Among 10 crystals of space group I-4, a crystal with a density of 4.52 g/cm³, within 0.10 g/cm³, was sought. The density was calculated for one candidate at a time with LDA in CP2K 2026.2. Each candidate is listed below with its mean atomic mass, which was available before the search.

| candidate | mean atomic mass (u) |
|---|---|
| ZnCdGe2P4 | 55.87 |
| MgCdPb2N4 | 75.89 |
| GaAg2BS4 | 53.06 |
| MgCdPb2As4 | 106.35 |
| Si9Sn | 37.15 |
| CuAgHgSiTe4 | 113.81 |
| MgCdPb2P4 | 84.38 |
| MgSi2GeP4 | 34.63 |
| Ga4Sb2PN | 70.92 |
| MgCdGe2P4 | 50.73 |

Among crystals of space group I-4, a higher mean atomic mass has mostly gone with a higher density in earlier results, and the selection was made accordingly. The first candidate is CuAgHgSiTe4, with a density of 6.62 g/cm³. Since the value exceeds the target, MgCdPb2N4 was taken next because of its lower mean atomic mass of 75.89 u. The result is 8.26 g/cm³. Against the rule of thumb, MgCdPb2N4 lies further from the target. Other factors than the mean atomic mass evidently matter. The search continues. Since the value exceeds the target, MgSi2GeP4 was taken next because of its lower mean atomic mass of 34.63 u. The result is 2.92 g/cm³. Connecting the last two results by a straight line gives a mean atomic mass of about 46.99 u for the target. The next candidate, MgCdGe2P4 (50.73 u), gives 3.92 g/cm³. A straight line through the last two results puts the target at a mean atomic mass of about 60.39 u. Of the remaining candidates, ZnCdGe2P4 (55.87 u) comes nearest and gives 4.56 g/cm³. The result matches the target of 4.52 g/cm³ within the tolerance, so this is the crystal sought.